Our target is a density of states near the Fermi level of 1.541 states/eV per atom for FeCoNi (Imm2), with a tolerance of 0.020 states/eV per atom. The setting we vary is the thickness of a film with (010) faces, and each run uses PBEsol in SIESTA. Only the settings 3.5, 5.3, 7 and 8.8 Å can be used for runs.

The search begins with a run at 8.8 Å, which gives 1.155 states/eV per atom. The first run used the setting at one end of the available range, and its result was too low. That leaves only the settings on one side, so the workflow moves on to 7 Å, which gives 1.165 states/eV per atom. We moved in the right direction but are not there yet. Going further, to 5.3 Å, gives 1.227 states/eV per atom. The last step went the right way but not far enough, so the next run is at 3.5 Å, further on. It gives 1.536 states/eV per atom. Since this is close enough to 1.541 states/eV per atom, within the tolerance, no further runs are needed. The search took four runs in total.